**Finding the pressure at which LaSb (rock salt) attains a chosen lattice parameter a**

At what pressure does LaSb (rock salt) reach a lattice parameter a of 6.527 Å, within 0.004 Å? I addressed this with a series of PBE calculations in Quantum ESPRESSO 7.5. Calculations can be carried out only at the following settings: 0, 0.5, 1 and 2 GPa.

My first run used 0 GPa and gave a value of 6.549 Å.

The value obtained so far was too high. Since pressure usually shortens the lattice parameters, I chose 0.5 GPa as the next setting, which gave 6.528 Å.

With this value inside the tolerance, I stopped the search after two runs in total.